Search over share of Mo replaced by W for a target volume per atom of MoN (P6_3/mmc)

This search looked for the share of Mo replaced by W that brought the volume per atom of MoN (P6_3/mmc) to 10.099 Å³, within 0.003 Å³, using r2SCAN calculations in the unnamed plane-wave code. Only 0, 12.5, 62.5, 87.5 and 100 % were available as settings for the runs.

At 0 %, the first result was 9.988 Å³. Because the first run had already used an extreme setting and its value was too low, the search could only move in one direction. The next run used 62.5 %, which gave 10.056 Å³. The last step went the right way but not far enough, so the next run was at 87.5 %, further on. It gave 10.090 Å³. The step had been in the right direction but too short. A run at 100 %, further along, gave 10.107 Å³. Since 87.5 % and 100 % are neighbouring settings and their results enclosed 10.099 Å³, no further runs were possible. Neither was within the tolerance. The closest value, 10.107 Å³, came from 100 %, and a straight line between the two results reached the target at about 94 %.

The table below lists all runs described above, in the order in which they were made.

```
share replaced (%)  volume per atom (Å³)
0                                  9.988
62.5                              10.056
87.5                              10.090
100                               10.107
```